For Li2LuCl5 (I4/m), the band gap is to be brought to 4.83 eV, within 0.01 eV, by varying the strain along [110] under uniaxial stress. Calculations with PBE in GPAW 26.7.0 supply the values. The structures used here are those obtained by relaxation with LDA. Runs can be performed at -2.25, -1.5, -0.75 and 0 % and at no other settings.

Run one is made at −2.25 % and gives 4.79 eV.

A value too low at the extreme setting leaves settings on one side only. Of these, −1.5 % comes next. Its result is 4.83 eV.

This is within the tolerance, and the search ends.